Target maximum zone-centre phonon frequency without LO shift for Li2O (antifluorite), varying the biaxial strain in the (110) plane

Goal: find the biaxial strain in the (110) plane at which the maximum zone-centre phonon frequency without LO shift of Li2O (antifluorite) reaches 543 cm⁻¹, within 1 cm⁻¹. Calculations with r2SCAN in the unnamed plane-wave code answer this. Calculations are available at 0, +0.8, +1.6 and +2.4 % and at no other settings.

First run at +2.4 % gives 536 cm⁻¹.

First run at an end of the range: too low. Remaining settings all lie on one side, and +0.8 % is next, with 543 cm⁻¹. The search ends with this run, as the result lies within the tolerance.